Here we look for a biaxial strain in the (0001) plane that brings the in-plane stress of Ge2BiSb3Te8 (R3m) to -0.387 GPa. The tolerance is 0.070 GPa. The runs use PBE in VASP 6.6.1. Pick from -1, -0.5, +0.5 and +1 %. Those are the only settings we can run.

First run: at +0.5 %, we get 0.321 GPa. The last value was too high. Since more stretching needs more tensile stress, the right move is toward -1 %. The result there is -0.673 GPa. Draw a straight line through the last two results. It hits the target near -0.57 %. We run at -0.5 %, the closest setting we have, and get -0.344 GPa. That falls within the tolerance. We are done after three runs.